The aim is to find which of 14 crystals that contain tantalum has a maximum zone-centre phonon frequency without LO shift of 590.37 cm⁻¹, within 20.00 cm⁻¹. The maximum zone-centre phonon frequency without LO shift is calculated for one candidate at a time with PET-OMat-S in UPET. The bulk modulus of each candidate is known from earlier calculations and is listed below.

| candidate | structure | bulk modulus (GPa) |
|---|---|---|
| TaNb5N6 | Pmm2 | 320.90 |
| TaAl | P4/mmm | 152.84 |
| TaV4RuO12 | Cmmm | 201.96 |
| TaNbCoRu5 | Pmm2 | 254.40 |
| TiTaSi | P3_212 | 165.05 |
| Ta6ZnNi | Pm-3 | 178.72 |
| TaNbCrN3 | P3m1 | 266.76 |
| Ti2TaN3 | R32 | 278.37 |
| Zr3Ta3Sb2 | Pmm2 | 126.01 |
| Ta2NbC3 | I4/mmm | 304.02 |
| TaAlPt | half-Heusler | 164.71 |
| TaAlRhRu | P4mm | 209.77 |
| TiTaO4 | P-42_1m | 205.45 |
| Ta2VC3 | P-3m1 | 297.70 |

To steer the search, the trend from earlier results for crystals that contain tantalum is used. Where the bulk modulus is higher, the maximum zone-centre phonon frequency without LO shift is mostly higher as well.

The first calculation, for TiTaSi, yields a maximum zone-centre phonon frequency without LO shift of 308.84 cm⁻¹. The result is too low, so the next candidate has a higher bulk modulus: TaNbCrN3, at 266.76 GPa. It gives 541.45 cm⁻¹. Joining the two most recent results by a straight line indicates a bulk modulus of about 288.15 GPa. Among those left, Ta2VC3 (297.70 GPa) lies nearest and gives 629.56 cm⁻¹. On a linear estimate, the target corresponds to a bulk modulus of about 283.94 GPa. Among the candidates not yet tried, Ti2TaN3 is closest with 278.37 GPa. Its result is 591.85 cm⁻¹. This crystal meets the target, which ends the search.